At what biaxial strain in the (100) plane does the density of SnPb7Se4S4 (Cmmm) come to 7.568 g/cm³, within 0.007 g/cm³? This is settled by calculations with UPET 0.3.1 using PET-MAD-S 1.6. Only the settings -1.5, -1, -0.5 and 0 % are accessible to the calculations, which restricts the comparison to these points.

The first run, at -0.5 %, gives 7.525 g/cm³. The result so far was too low, and since stretching a crystal usually lowers its density, the next run used -1 %, which gave 7.568 g/cm³. Since this meets the target of 7.568 g/cm³ within the tolerance, the search ended here, having required two runs in all.